We want the pressure at which TaWTe3S (P3m1) has a lattice parameter a of 3.4113 Å, within 0.0050 Å. The calculations for this are done with vdW-DF-C09 in SIESTA 5.4.2. One practical point before we go on: calculations can be done only at 0, 2, 4 and 6 GPa.

We start at 0 GPa and get 3.4769 Å. Our result is too high, so we need to move the setting. We know that pressure usually shortens the lattice parameters. That points us to 2 GPa, which gives 3.4447 Å. A straight line through the last two runs reaches the target at about 4.1 GPa. The nearest setting available is 4 GPa, and it gives 3.4110 Å. Good, that lies within the tolerance of the target value. The search ends here.